# Searching crystals of four elements for a wanted elastic constant C11

Using r2SCAN in the unnamed plane-wave code, I compute the elastic constant C11 of one candidate after another among 10 crystals of four elements until one is at 46.19 GPa to within 9.00 GPa.

Here is the mean nearest-neighbour distance of each candidate, as known from earlier work:

```
candidate,mean nearest-neighbour distance (Å)
Zr3HfAl2C2 (P3m1),2.472
La2MnNiO6 (R-3),2.020
Cd5HgSeS5 (P31m),2.555
MgSn3C4N8 (R-3m),1.529
GaInCdTe4 (I-4),2.697
Ag2HgSiTe4 (I-42m),2.643
GaInAg2Se4 (I-4),2.504
TiZnCu2S4 (I-42m),2.297
Sc2Ga4FeGe2 (I4/mmm),2.557
CaSn2PbO6 (P4/mmm),2.182
```

Previous results for crystals of four elements link a larger mean nearest-neighbour distance with a lower elastic constant C11 in most cases, and I choose the next candidate with that in mind. Starting with Sc2Ga4FeGe2, I get an elastic constant C11 of 171.59 GPa. Too high. I moved to GaInCdTe4, whose mean nearest-neighbour distance is larger (2.697 Å), and got 41.62 GPa. GaInCdTe4 meets the target with 41.62 GPa, after two runs.